To find the biaxial strain in the (110) plane at which the electronic permittivity of AlSb (zinc blende) is 11.955, within 0.010, I ran a series of calculations with PBEsol in the unnamed code. Runs are possible only at -1.5, -0.75, 0 and +0.75 %, so that is the set of settings to choose from.

At −1.5 %, the first calculation came out at 11.710. With the first run at the very end of the range and its value too low, there was just one direction left to go. 0 % came next and gave 11.843. From a linear estimate based on the last two runs, the target should lie near +1.26 %, so I went to the nearest available setting, +0.75 %, and got 11.959. Since this lies within the tolerance, the search was complete after three runs.